## Searching elemental crystals for a wanted estimated Vickers hardness

There are 11 elemental crystals to choose from. We look for one with an estimated Vickers hardness of 64.0 GPa, within 2.0 GPa. The estimated Vickers hardness is calculated with PET-OMAD-S in UPET, one candidate at a time.

We start from known values. The table shows the bulk modulus of each candidate, taken from earlier calculations.

| candidate | structure | bulk modulus (GPa) |
|---|---|---|
| Sn | R-3 | 39 |
| C | diamond | 424 |
| Si | diamond | 88 |
| Sn | diamond | 42 |
| C | I4/mmm | 395 |
| Si | Cmcm | 78 |
| Si | C2/m | 81 |
| Si | Ia-3 | 85 |
| Si | I4/mmm | 83 |
| Ge | R-3 | 58 |
| Ge | I4/mmm | 57 |

Earlier results for elemental crystals show a trend. Those with a higher bulk modulus mostly have a higher estimated Vickers hardness. We use this to choose the next candidate. We start with Si (diamond). The result is 7.7 GPa. The last result is too low. We therefore try C (I4/mmm), whose bulk modulus of 395 GPa is higher. This gives 63.0 GPa. The result is close enough to the target. This crystal is the answer.